At which biaxial strain in the (100) plane does TiNbO4 (Cmmm) reach a mean nearest-neighbour distance of 1.9525 Å, within 0.0020 Å? Runs with PBEsol in Quantum ESPRESSO answer this. The grid of settings is fixed at -3, -2, -1 and 0 %, so every run has to use one of these.

The starting run, at 0 %, yields 1.9815 Å.

Current result: too high. Because stretching a crystal usually moves its atoms apart, -1 % is the setting to try next. The run gives 1.9682 Å.

Straight-line estimate: -2.2 %. Next run at -2 %, the nearest available, returns 1.9520 Å.

This is within tolerance of the target, so the search ends.

The table gives all runs described here, in chronological order.

| strain (%) | mean nearest-neighbour distance (Å) |
|---|---|
| 0 | 1.9815 |
| -1 | 1.9682 |
| -2 | 1.9520 |